### Pressure needed for the target lattice parameter c of FeCoNi6B4 (Amm2)

This report tracks a search for the pressure that brings the lattice parameter c of FeCoNi6B4 (Amm2) to 6.91 Å within 0.01 Å, using r2SCAN in VASP 6.6.1. Only the settings 0, 4, 8 and 12 GPa are available for runs.

The first run, at 0 GPa, gives 6.99 Å. It is known that pressure usually shortens the lattice parameters. With the value too high, the next setting is 8 GPa, and it gives 6.94 Å. The last two runs, joined by a straight line, point to about 12.8 GPa. The nearest setting available is 12 GPa, which gives 6.91 Å. The result meets the target of 6.91 Å within tolerance, and the search is complete.

Runs to date, in order of execution:

| pressure (GPa) | c (Å) |
|---|---|
| 0 | 6.99 |
| 8 | 6.94 |
| 12 | 6.91 |